Our aim is to tune the pressure until the change in volume per atom of LaFeAsO (P4/nmm) equals -3.4 % within 0.4 %, with every step computed using r2SCAN in VASP. The settings available for the runs are limited to 4, 8, 12 and 16 GPa.

We begin at 12 GPa, where the calculation yields -9.2 %.

The value so far lies below the target. Since one run cannot show the direction to go, we try 8 GPa next and obtain -6.6 %.

The linear estimate based on the two most recent runs is about 3.1 GPa. Since 4 GPa is the nearest setting available, we calculate there and find -3.6 %.

The result is close enough to the target value of -3.4 % to fall within the tolerance, and the search is complete after three runs.